This section describes how I searched for the uniaxial strain along z at which the shortest interatomic distance of Al2Au (Fm-3m) equals 2.620 Å within 0.002 Å, with calculations at the PBE level in the unnamed plane-wave code. Only -3, -2.5, -2, -1.5, -1, -0.5, 0, +0.5, +1, +1.5, +2, +2.5 and +3 % can be used as settings.

Starting at 0 %, I obtain 2.625 Å.

I found the value to be too high. As stretching a crystal usually moves its atoms apart, the next setting to try was -0.5 %, and it gave 2.620 Å. The value is within the tolerance, so the search was complete after two runs.